Search of crystals that contain selenium for a crystal of given maximum zone-centre phonon frequency without LO shift

Using r2SCAN in the unnamed plane-wave code, I calculate the maximum zone-centre phonon frequency without LO shift of one candidate at a time, looking among 12 crystals that contain selenium for a value of 585 cm⁻¹ within 10 cm⁻¹. Known mean nearest-neighbour distances from earlier calculations, one per candidate:

```
candidate    structure  mean nearest-neighbour distance (Å)
WSe3            P6/mmm                               2.4628
LiAgB2Se4          I-4                               2.2131
Hg3TeSeS          P3m1                               2.6667
Na3TaSe4         I-43m                               2.6524
Li2GeSe3            Cm                               2.3389
Zn2SeS             R3m                               2.3637
CaZnGeSe3          P-6                               2.6560
Pb6TeSe5         P-6m2                               3.0348
ZnAl2Se4         I-42m                               2.4165
Zn3Cd3Se2S4       P3m1                               2.4322
MgCd2Se2S        I-4m2                               2.5645
Cd5Te2Se2S         R3m                               2.6608
```

Guide for the choice: in earlier results for crystals that contain selenium, crystals with a larger mean nearest-neighbour distance have mostly had a lower maximum zone-centre phonon frequency without LO shift.

Starting with Pb6TeSe5, I obtain 149 cm⁻¹. That is too low, so I turn to a crystal with a smaller mean nearest-neighbour distance: LiAgB2Se4, at 2.2131 Å. It gives 592 cm⁻¹. This crystal fits the requirement. Search complete.